# GaInTeSe (R3m): finding the biaxial strain in the (0001) plane that gives the wanted minimum direct gap

Question: at which biaxial strain in the (0001) plane does the minimum direct gap of GaInTeSe (R3m) reach 1.0 eV, within 0.1 eV? Calculations with PBE+D3(BJ) in GPAW are used to find out. Calculations are limited to -3, -1.5, 0 and +1.5 %.

Run 1, at 0 %, yields 0.4 eV. Too low so far, and one run does not show which way to go. A second run at -3 % gives 1.0 eV. This meets the target of 1.0 eV. Search ends.